The pressure that gives MgO (rock salt) a chosen band gap

Calculations with GLLB-SC, run in GPAW, were used to find the pressure that brings the band gap of MgO (rock salt) to 8.48 eV, allowing a deviation of 0.02 eV. All structures were first relaxed with r2SCAN, and the properties were then calculated on those geometries. Calculations for this entry are available only at 0, 1.5, 3 and 6 GPa.

The first run, at 6 GPa, gives 8.78 eV. Too high at the extreme setting, so the next run moves inward. At 3 GPa the result is 8.59 eV. By a linear estimate from the last two runs, the target should lie near 1.3 GPa. Using the closest available setting, 1.5 GPa, gives 8.49 eV. With this the result falls inside the tolerance, so no further runs are needed.